Searching among crystals that contain barium for a crystal with a set mean nearest-neighbour distance

The task is to find, among 13 crystals that contain barium, one with a mean nearest-neighbour distance of 2.1585 Å to within 0.0500 Å. I run LDA in GPAW 26.7.0 for one candidate after another.

For every candidate, the mean atomic mass is known in advance and given below.

| candidate | structure | mean atomic mass (u) |
|---|---|---|
| Cs4BaNa7 | P-3m1 | 69.2 |
| BaSr3Li4P4 | C2/m | 46.0 |
| BaSrZnMoO6 | F-43m | 48.2 |
| BaSr2Sn3O6 | C2 | 63.7 |
| BaHfH6 | C2/m | 40.2 |
| Ba2HfTiO6 | P4/mmm | 59.7 |
| BaTe | rock salt | 132.5 |
| BaS | rock salt | 84.7 |
| BaHg2P2 | P-3m1 | 120.1 |
| BaSnO3 | cubic perovskite | 60.8 |
| Ba2LaSbS6 | Fm-3m | 72.8 |
| BaMn2P2 | P-3m1 | 61.8 |
| BaPbO3 | cubic perovskite | 78.5 |

For crystals that contain barium, earlier results link a higher mean atomic mass to a larger mean nearest-neighbour distance in most cases. I pick candidates with this in mind.

My first run is for BaMn2P2, and the result is 2.3962 Å. The result is above the target. Next is BaSrZnMoO6, with a lower mean atomic mass of 48.2 u, which gives 2.0894 Å. Since this falls short, the next candidate should have a higher mean atomic mass. I choose Ba2HfTiO6, at 59.7 u, and get 2.1567 Å. That matches the target of 2.1585 Å within the tolerance, and I stop after three runs.